For 10 crystals of space group P2/m, the net spin moment per atom is calculated successively with r2SCAN in VASP 6.6.1 until one is found with a value of 0.219 μB, within 0.010 μB. The atomic positions and cell shapes were taken from earlier relaxations carried out with rev-vdW-DF2.

For each candidate the density of states near the Fermi level is known from prior calculations, as set out below.

```
candidate  DOS within 0.2 eV of the Fermi level (states/eV per atom)
NbFeTe4                                                        0.570
NbFeS4                                                         0.390
NbFeSe4                                                        0.549
CrPtS4                                                         0.383
TaCrTe4                                                        0.262
HfVTe2S2                                                       0.419
HfVTe4                                                         0.344
CrPtTe4                                                        0.335
PtReTe4                                                        0.522
CrPtSe4                                                        0.387
```

Among crystals of space group P2/m, previous calculations indicate that a higher density of states near the Fermi level generally accompanies a smaller net spin moment per atom. The search is directed accordingly.

The initial candidate, TaCrTe4, gives a value of 0.461 μB. Since the value exceeds the target, the search turns to a crystal with a higher density of states near the Fermi level, namely PtReTe4 (0.522 states/eV per atom). The result is 0.222 μB. With this value the search is complete, as this crystal meets the requirement.